This search asks which of 9 crystals with the rock-salt structure reaches a volume per atom of 13.17 Å³, within 1.00 Å³. We use PET-OMat-S in UPET 0.3.1 and calculate one candidate at a time.

The table below gives the known mean atomic mass of each candidate.

```
candidate  mean atomic mass (u)
GdSb                     139.50
CeO                       78.06
MnN                       34.47
SiC                       20.05
BaS                       84.70
ErP                       99.12
FeN                       34.93
ZrC                       51.62
EuTe                     139.78
```

A useful guide here comes from earlier results for crystals with the rock-salt structure. In these, a higher mean atomic mass is mostly found together with a larger volume per atom, and we chose candidates accordingly.

First we calculate CeO, which gives 15.38 Å³.

That is too high. The next candidate should have a lower mean atomic mass, so we choose ZrC, with 51.62 u, and obtain 13.06 Å³.

That matches the target of 13.17 Å³, and so this crystal is the one sought. The search took two runs in total.